### Setting the density of Cd4TeSe2S (P3m1) by variation of biaxial strain in the (0001) plane

The aim was to find the biaxial strain in the (0001) plane at which the density of Cd4TeSe2S (P3m1) reached 5.286 g/cm³, within 0.009 g/cm³. This was determined by calculations with PBE in GPAW. No settings other than -1.5, -0.75, 0, +0.75 and +1.5 % could be used for the runs.

The first run, at -0.75 %, gave 5.334 g/cm³. The current value was too high, and because stretching a crystal usually lowers its density, the search turned to the side this implied. At +0.75 % the result was 5.243 g/cm³. A linear estimate put the target at approximately +0.04 %. The closest setting that could be used was 0 %, where the result was 5.288 g/cm³. The value was within the tolerance, so the search concluded after three runs.